Calculations with PBEsol in VASP 6.6.1 were run for Sc3InN4 (P4/mmm) to find the strain along [100] under uniaxial stress giving a density of 5.517 g/cm³, within 0.006 g/cm³. Runs were limited to -2, -1, 0, +1 and +2 %, and the answer was sought among these settings only.

We started at 0 %, which gave 5.486 g/cm³. So far the value had been too low. It is established that stretching a crystal usually lowers its density, so -2 % was chosen for the next run, and it gave 5.550 g/cm³.

From the last two runs, a linear estimate placed the target near -1.0 %. We used the closest available setting, -1 %, and obtained 5.518 g/cm³. This met the requirement, and no further runs were made.